The task is to find, among 11 crystals that contain manganese, a crystal with a formation energy of -0.478 eV/atom, to within 0.100 eV/atom. Each candidate is calculated separately with PBEsol in SIESTA.

The mean atomic mass of every candidate is known beforehand and is shown below.

| candidate | mean atomic mass (u) |
|---|---|
| Mn6ZnInC2 (P4/mmm) | 53.4 |
| Mn3Au3O8 (R32) | 63.1 |
| Mn2ZnAu (P4/mmm) | 93.1 |
| MnNiF6 (R-3) | 28.5 |
| Rb2LiMnF6 (Fm-3m) | 34.7 |
| MnAl6 (Cmcm) | 31.0 |
| MnFeB2 (I-4m2) | 33.1 |
| TaMnZn (Ama2) | 100.4 |
| MnSnO3 (R3c) | 44.3 |
| LaMnSi (P4/nmm) | 74.0 |
| Ti4MnFeO8 (F-43m) | 30.7 |

For crystals that contain manganese, earlier results suggest a pattern. Where the mean atomic mass is higher, the formation energy is mostly higher as well. We let this guide the search. First in line is Ti4MnFeO8. The calculated formation energy is -2.658 eV/atom. We are below the target, so the next crystal should have a higher mean atomic mass. LaMnSi fits, with 74.0 u, and gives -0.505 eV/atom. LaMnSi gives -0.505 eV/atom, and the target is met. In all, two runs were needed.